## Selecting among crystals of four elements by maximum zone-centre phonon frequency without LO shift

The search covers 10 crystals of four elements for a maximum zone-centre phonon frequency without LO shift of 839.13 cm⁻¹ ± 20.00 cm⁻¹. Each candidate is calculated separately with MACE-MPA-0+D3(BJ) in MACE.

The candidates and their volumes per atom, from earlier calculations:

| candidate | structure | volume per atom (Å³) |
|---|---|---|
| CuBiTeCl2 | Cmcm | 24.852 |
| LaLuAl2O6 | P4/mmm | 10.248 |
| KYTi2O6 | Amm2 | 11.795 |
| YScIn2N4 | C2/m | 12.709 |
| Ga4SbAsP2 | R3m | 22.805 |
| ZrTiPb2O6 | P4/mmm | 13.532 |
| NbIBrO | C2 | 26.152 |
| Y2ScInN4 | R3m | 13.199 |
| Y2TiSnO6 | R32 | 14.536 |
| W2Mo2SeS7 | Cm | 18.229 |

Earlier results for crystals of four elements show that those with a larger volume per atom mostly have a lower maximum zone-centre phonon frequency without LO shift. This guides the choice of the next candidate.

The search starts with KYTi2O6: maximum zone-centre phonon frequency without LO shift is 800.57 cm⁻¹. LaLuAl2O6 follows, chosen for its smaller volume per atom of 10.248 Å³. Result: 830.30 cm⁻¹. The result lies within the tolerance, so the search stops at this crystal.